At which strain along [010] under uniaxial stress does the mean nearest-neighbour distance of SiGe5Sn4 (Imm2) equal 2.5817 Å, within 0.0010 Å? The question is answered by r2SCAN calculations in the unnamed code. The admissible settings for a run are limited to -1.5, 0, +1.5 and +3 %.

The search begins at 0 %, where the result is 2.5676 Å. At this stage the result was too low. It is known that stretching a crystal usually moves its atoms apart. Accordingly, the search moved to +3 %, where the calculated value was 2.5811 Å. This result lies within the tolerance, and the search ended.